Finding the share of Cs replaced by K that gives Cs3GaCl6 (Fm-3m) the lattice parameter a we want

This example shows how to search for the share of Cs replaced by K that brings the lattice parameter a of Cs3GaCl6 (Fm-3m) to 10.48 Å, within 0.03 Å. Each run is a PBEsol calculation in VASP. Only the following settings are available for the runs: 0, 33.3, 66.7 and 100 %.

The first run, at 0 %, gives 11.06 Å.

Our first run sat at one end of the range of settings, and the value it gave was too high. The only way forward is towards the other end, so we try 33.3 % next and obtain 11.02 Å.

We are getting closer, but not yet there. Going further, to 66.7 %, gives 10.98 Å.

The direction was right and the step too small, so we try 100 % next. It gives 10.48 Å.

That is close enough to the target of 10.48 Å, and we can stop.